Our task is to find the biaxial strain in its plane that brings the maximum zone-centre phonon frequency without LO shift of BN (single layer) to 1236 cm⁻¹, within 8 cm⁻¹. Each trial is a calculation with LDA, run in CP2K. Runs can only be made at 0, +1, +2 and +3 %.

A first calculation at 0 % gives 1396 cm⁻¹. The first setting tried was the outermost one available. The value it produced was too high. Only one direction is left open. The next run uses +2 % and returns 1287 cm⁻¹.

From the last two points, a straight line predicts the target at roughly +2.9 %. At +3 %, the nearest available setting, we get 1234 cm⁻¹. We are now within the tolerance, and the search is complete.